To find a maximum zone-centre phonon frequency without LO shift of 825.9 cm⁻¹ within 20.0 cm⁻¹ among 8 crystals of space group R-3m, the candidates are calculated one by one with PET-OMat-S in UPET.

Earlier calculations give the mean nearest-neighbour distance of each candidate, listed in the following table.

<table>
<tr><th>candidate</th><th>mean nearest-neighbour distance (Å)</th></tr>
<tr><td>Al4C3</td><td>1.9746</td></tr>
<tr><td>Ta2NiRuSi2</td><td>2.5082</td></tr>
<tr><td>TaVC2</td><td>2.1522</td></tr>
<tr><td>NbAgP2</td><td>2.6328</td></tr>
<tr><td>Nb3CrN4</td><td>2.1619</td></tr>
<tr><td>ErTlSe2</td><td>2.9842</td></tr>
<tr><td>Y2BiSb</td><td>3.1230</td></tr>
<tr><td>FeCoPt2</td><td>2.6685</td></tr>
</table>

Within crystals of space group R-3m, earlier results link a larger mean nearest-neighbour distance to a smaller value of maximum zone-centre phonon frequency without LO shift in most cases. The candidates are chosen accordingly.

Starting with TaVC2, the maximum zone-centre phonon frequency without LO shift is found to be 677.9 cm⁻¹.

Too low a value calls for a smaller mean nearest-neighbour distance, so Al4C3 (1.9746 Å) follows. It gives 823.8 cm⁻¹.

With this result the search for a crystal matching 825.9 cm⁻¹ is complete.